### A crystal with a set formation energy among crystals of space group Pm

The aim is to find, among 11 crystals of space group Pm, one with a formation energy of −0.315 eV/atom, within 0.070 eV/atom. Candidates are calculated one by one with PBEsol in VASP 6.6.1. The volume per atom of every candidate is known from earlier calculations:

| candidate | volume per atom (Å³) |
|---|---|
| Cd3Pd3Bi2 | 20.228 |
| Hf3Ni4Si | 14.530 |
| Ta2Nb2Si3Ge | 15.875 |
| Ti7PdSi8 | 14.504 |
| HfTaN | 13.901 |
| SiSn5N8 | 15.160 |
| Ti4GeSn2C | 18.233 |
| Zr5Hf3C2N6 | 11.871 |
| TiV2WO8 | 10.315 |
| MnFe2CoB4 | 7.780 |
| ZrHfNi2Si4 | 13.924 |

For crystals of space group Pm, earlier results show volume per atom and formation energy mostly rising together. A larger volume per atom therefore points to a higher formation energy.

The first run, on HfTaN, yields −1.239 eV/atom. Below the target. Next is Ti4GeSn2C, whose volume per atom is larger at 18.233 Å³, giving −0.103 eV/atom. The value exceeds the target, which points to a smaller volume per atom. Ta2Nb2Si3Ge, with 15.875 Å³, gives −0.353 eV/atom. This crystal fits the target, and no further candidates are needed.